At what pressure does Fe6TeSe5 (R32) have a lattice parameter c of 18.11 Å, within 0.03 Å? r2SCAN runs in VASP are used to find out. At 0, 2, 4 and 8 GPa a run is possible, and at no other setting.

The first run, at 4 GPa, gives 18.36 Å.

The value so far is too high. Since pressure usually shortens the lattice parameters, the next setting is 8 GPa. It gives 18.13 Å.

This lies within the tolerance. Done in two runs.